The aim was to find the biaxial strain in the (001) plane at which the density of HfTi5N6 (P2/m) reached 7.14 g/cm³, within 0.02 g/cm³. This was done with PET-OMat-S calculations in UPET. Runs were possible at -3.6, -2.4, -1.2 and 0 % and at no intermediate or further settings.

The first run, at -3.6 %, gave 7.26 g/cm³.

At this stage the result was too high. It is known that stretching a crystal usually lowers its density, so the search moved to -2.4 %. There the value was 7.15 g/cm³.

The search was therefore finished, having reached 7.14 g/cm³ within the tolerance.